Finding a suitable volume per atom among crystals of space group P6_3/mmc that contain carbon

Which of 10 crystals of space group P6_3/mmc that contain carbon has a volume per atom of 13.29 Å³, to within 0.20 Å³? We calculate the volume per atom for one candidate at a time, using PET-MAD-S 1.6 in UPET.

For every candidate we already know the mean atomic mass, as shown in the following table.

| candidate | mean atomic mass (u) |
|---|---|
| Zr2SnC | 78.29 |
| Mo3C2 | 62.37 |
| Hf2SnC | 121.93 |
| HfC | 95.25 |
| Ti2GeC | 45.09 |
| V2AlC | 35.22 |
| Al5C3N | 20.55 |
| Nb3C2 | 60.55 |
| Ti2SnC | 56.61 |
| Ti2CS | 34.95 |

In earlier results for crystals of space group P6_3/mmc that contain carbon, the mean atomic mass and the volume per atom mostly rise together, with a higher mean atomic mass going with a larger volume per atom. This tells us which candidate to pick. We begin with V2AlC, which gives a volume per atom of 11.84 Å³. Too low. Following the rule of thumb, we move to a higher mean atomic mass and try Ti2SnC (56.61 u), which gives 14.97 Å³. The last two results define a straight line that reaches the target at a mean atomic mass of about 45.13 u. Ti2GeC, with 45.09 u, is the closest of the remaining crystals, and it gives 13.30 Å³. That falls within the tolerance, so the search among the crystals is complete.